To identify which of 12 crystals of space group C2/m reaches a band gap of 1.886 eV, within 0.200 eV, the candidates are calculated in turn with HSE06 in VASP. The crystal structures had been relaxed beforehand with PBE. The mean atomic mass of each candidate is already known and is listed below.

| candidate | mean atomic mass (u) |
|---|---|
| LiNbO3 | 30 |
| Bi4PIO4 | 106 |
| Ba2LaTaO6 | 69 |
| Sc5AlN6 | 28 |
| KPS3 | 33 |
| NbAs2 | 81 |
| YSc2AlN4 | 33 |
| Ge2N2O | 38 |
| Bi4PClO4 | 97 |
| LiPS3 | 27 |
| ScAlN2 | 25 |
| Bi4PBrO4 | 101 |

It is known from earlier results for crystals of space group C2/m that the band gap is mostly smaller when the mean atomic mass is higher. The search is directed accordingly.

1. Bi4PClO4 is calculated first and yields 1.031 eV.
2. The result falls short of the target, and a candidate with a lower mean atomic mass is therefore chosen, namely NbAs2 (81 u). It yields 0.000 eV.
3. The result for NbAs2 moved away from the target, against the rule of thumb, so the mean atomic mass is not all that counts. The search is continued. As the value is too low, Ge2N2O is calculated next, its mean atomic mass being lower at 38 u. The result is 2.011 eV.

This crystal is therefore the one sought, and the search is ended.